The question now is which of 10 crystals that contain tin has a minimum direct gap of 3.1 eV, to within 0.1 eV. I calculate the minimum direct gap with HSE06 in VASP, one candidate at a time. Before these calculations, the structures had been relaxed with another method, namely PBEsol. What I have to start with is the mean atomic mass of each candidate, listed below.

```
candidate	structure	mean atomic mass (u)
Li2SnN2	P-3m1	32.12
SiGeSn2	P-4m2	84.53
Ge3SnO8	P2/m	38.72
CdSnSe2	R3m	97.27
SnPb3Te4	Pm-3m	156.34
Rb2GeSnI6	P4/mmm	112.37
HfSnN2F2	P-4m2	60.53
Zn4SnSe2S3	R3m	63.44
Cu2HgSnSe4	I-4	95.28
Ca2TiSnO6	Fm-3m	34.27
```

Among crystals that contain tin, a higher mean atomic mass has mostly gone with a smaller minimum direct gap in earlier results, so I let that steer the search.

The first candidate is SiGeSn2. It gives 0.7 eV. The value falls short, so I look for a lower mean atomic mass and pick Li2SnN2, at 32.12 u. Its result is 3.5 eV. From a linear estimate based on the last two results, the target should lie near a mean atomic mass of 39.61 u. The closest remaining candidate is Ge3SnO8 (38.72 u). It gives 3.1 eV. That is within the tolerance, so this is the crystal I was looking for.